### Tuning the mean nearest-neighbour distance of Ni2Cu7 (P-31m) by thickness of a film with (10-10) faces

We look for the thickness of a film with (10-10) faces at which the mean nearest-neighbour distance of Ni2Cu7 (P-31m) reaches 2.385 Å, within 0.003 Å, using PBEsol in the unnamed code. Any run has to use one of 3.7, 7.5, 11.2 and 15 Å.

At 15 Å, the first result is 2.449 Å.
Starting from an extreme setting left just one direction open once the first value proved too high. Next in line is 11.2 Å, which yields 2.439 Å.
The step went the right way but not far enough, so we go on to 3.7 Å. It gives 2.384 Å.
The target of 2.385 Å is thus met within the tolerance after three runs.